### Searching crystals of three elements for a wanted effective electron mass

Which of 10 crystals of three elements has an effective electron mass of 0.6 mₑ, within 0.1 mₑ? We calculate the effective electron mass with r2SCAN in VASP 6.6.1, one candidate at a time.

For each candidate, the band gap is already known from earlier calculations:

```
candidate                 band gap (eV)
LuTa3O9 (P2_1/m)                   3.89
KHgS (C2/m)                        1.25
In3BN4 (Pm)                        0.46
SiSn3O8 (P2)                       2.44
Mg4Cl5F3 (P-43m)                   4.29
Ga4N3F3 (Cm)                       0.93
LiInSe2 (I4/mcm)                   1.80
Mg4CBr4 (I4/mmm)                   1.48
Al2CO (P-4m2)                      1.40
KCaF3 (cubic perovskite)           7.10
```

To choose among the candidates, the search uses what earlier results show for crystals of three elements, namely that a larger band gap mostly comes with a larger effective electron mass.

1. For LiInSe2, the first candidate, the calculated effective electron mass is 0.2 mₑ.
2. The result lies below the target. We therefore turn to Mg4Cl5F3, whose band gap of 4.29 eV is larger, and obtain 0.4 mₑ.
3. A linear estimate from the last two results points to a band gap near 6.78 eV. The closest remaining candidate is KCaF3 (7.10 eV), which yields 0.6 mₑ.

That matches the target of 0.6 mₑ, and the search stops after three runs.